Target: a Debye temperature of 287.4 K (within 4.0 K) for AlInAsP (P3m1). The share of P replaced by Sb is varied and each setting is calculated with SevenNet-0 in SevenNet 0.13.0. Calculations are available only at 0, 33.3, 66.7 and 100 %.

The search begins at 66.7 % with a result of 226.5 K. The value is below the target. With one point the direction is unknown, so the next run is at 33.3 %, giving 254.8 K. The change was in the right direction but too small. A run further on, at 0 %, gives 288.6 K. This is within the tolerance of the target, and the search ends after three runs. By interpolation between runs, 287.4 K corresponds to roughly 1.2 %.